## Crystals of three elements screened by minimum direct gap

This experiment searches 14 crystals of three elements for a minimum direct gap of 3.9 eV, with a tolerance of 0.1 eV. The minimum direct gap of each candidate is obtained separately with PBEsol in GPAW. Geometries were taken from a prior relaxation with LDA. For each candidate the mean atomic mass is known in advance. The table gives these values.

| candidate | structure | mean atomic mass (u) |
|---|---|---|
| AlGa3Sb4 | Amm2 | 90.40 |
| GaAlAs2 | P-4m2 | 61.64 |
| GaAlAs2 | Cm | 61.64 |
| HfSi3O8 | R3m | 32.56 |
| BiSbO4 | Cmcm | 65.79 |
| LuNbO4 | P-4m2 | 55.31 |
| GeSnO3 | Amm2 | 47.87 |
| HfSnO4 | Cmmm | 60.20 |
| LaScO3 | P3m1 | 46.37 |
| MgHgSe2 | R3m | 95.71 |
| TaNbO5 | Pm | 50.55 |
| Mg2ZnO3 | P-3m1 | 27.00 |
| Si2GeN4 | P2_1/m | 26.40 |
| MgSn2O4 | Imma | 46.53 |

Earlier work on crystals of three elements shows that a higher mean atomic mass is mostly found together with a smaller minimum direct gap, and this is used to direct the search. The search starts with AlGa3Sb4, which gives 0.3 eV. Below target. Next: HfSi3O8, lower mean atomic mass (32.56 u). Result: 4.6 eV. The last two results, taken on a straight line, point to a mean atomic mass of about 41.98 u. The next candidate is therefore LaScO3 (46.37 u), giving 3.9 eV. This is the crystal that was sought, and the search ends.